Control of volume per atom in MgSiO3 (R32) by strain along [1-100] under uniaxial stress

The objective is a volume per atom of 8.87 Å³ for MgSiO3 (R32), to within 0.01 Å³, by adjusting the strain along [1-100] under uniaxial stress. Each run is a PBE calculation in VASP 6.6.1. Calculations are available only at the following settings: -2.4, -1.2, 0, +1.2 and +2.4 %.

The first run, at +1.2 %, gives 8.98 Å³.

With the result too high, the next setting is chosen on the side indicated by physics: stretching a crystal usually gives it more volume. The run at 0 % returns 8.92 Å³.

A linear estimate from the last two runs places the target near -1.0 %. The run is therefore made at -1.2 %, the closest available setting, and gives 8.87 Å³.

The result agrees with the target of 8.87 Å³ within the tolerance, so no further runs are needed.